## Matching a target formation energy within crystals of space group P-3m1

The aim is to find, among 11 crystals of space group P-3m1, a crystal whose formation energy is within 0.10 eV/atom of -1.23 eV/atom. Each candidate is calculated in turn with MACE-MPA-0 in MACE 0.3.16.

Earlier calculations give the following values of mean nearest-neighbour distance for the candidates.

```
candidate    mean nearest-neighbour distance (Å)
GaAg2BiO4                                   2.13
ZrHf2C3                                     2.33
CoNiTe4                                     2.58
ZrHfVN3                                     2.19
EuZn2P2                                     2.56
ZrTaN2                                      2.24
SiSn                                        2.56
La3Ti2AlO9                                  2.09
ZrSiO4                                      1.77
AlIn2Cu3O6                                  1.93
Fe3Co6Si2Ge                                 2.42
```

Previous results for crystals of space group P-3m1 link a larger mean nearest-neighbour distance mostly to a higher formation energy, and the choice is based on this.

First, SiSn is calculated, giving 0.15 eV/atom.

This is too high, so a crystal with a smaller mean nearest-neighbour distance follows: ZrTaN2 (2.24 Å), which gives -1.17 eV/atom.

The search therefore ends here, with this crystal as the one sought.